To find out at which biaxial strain in the (001) plane the band gap of Ta3NbO10 (Pm) equals 4.781 eV to within 0.020 eV, a series of PBE0@PBE calculations was run in GPAW 26.7.0. The crystal structures used here had already been relaxed with PBEsol before these calculations were carried out. Only the settings -3.6, -2.4, -1.2 and 0 % were available for the runs.

The search begins at 0 %, where the result is 4.441 eV.

A value below the target was obtained in the first run, which used a setting at one end of the range. The search is therefore continued on the one remaining side, with -2.4 %. The result is 4.737 eV.

Since the last change moved the value the right way but not far enough, I went further to -3.6 %, where the result is 4.791 eV.

That is within the tolerance, so this run concluded the search.

The table below lists all of the runs described above, in the order in which they were carried out.

```json
[
  {"strain (%)": 0, "band gap (eV)": 4.441},
  {"strain (%)": -2.4, "band gap (eV)": 4.737},
  {"strain (%)": -3.6, "band gap (eV)": 4.791}
]
```